A crystal with a maximum zone-centre phonon frequency without LO shift of 186 cm⁻¹ (tolerance 10 cm⁻¹) is sought among 10 crystals of space group P4/mmm that contain cadmium. Each candidate is calculated in turn, using PBEsol in SIESTA 5.4.2.

The candidates are listed with their known mean atomic masses:

```
candidate   mean atomic mass (u)
Cd2Hg2SeO3                  94.1
CdCoO2                      50.8
ZnCdO2                      52.4
K2CdPbCl6                   61.1
CdHgTeS                    118.2
Cd2SeS                      84.0
Sr5AlCd4                    91.5
CdSnSe2                     97.3
Cd2TeSe                    107.8
CdSnTe2                    121.6
```

Previous results show that, for crystals of space group P4/mmm that contain cadmium, the mean atomic masses and maximum zone-centre phonon frequencies without LO shift mostly move in opposite directions: a higher mean atomic mass goes with a lower maximum zone-centre phonon frequency without LO shift. The choice was made accordingly.

The first candidate is Cd2TeSe. Its maximum zone-centre phonon frequency without LO shift comes out as 153 cm⁻¹. Too low. Next is CdSnSe2, whose mean atomic mass is lower (97.3 u). Result: 132 cm⁻¹. The result for CdSnSe2 moved away from the target, against the rule of thumb. The mean atomic mass is therefore not all that counts. The search is continued. To raise the value, Sr5AlCd4 is calculated (mean atomic mass 91.5 u, lower): 191 cm⁻¹. The crystal sought is therefore this one. No further candidates were examined.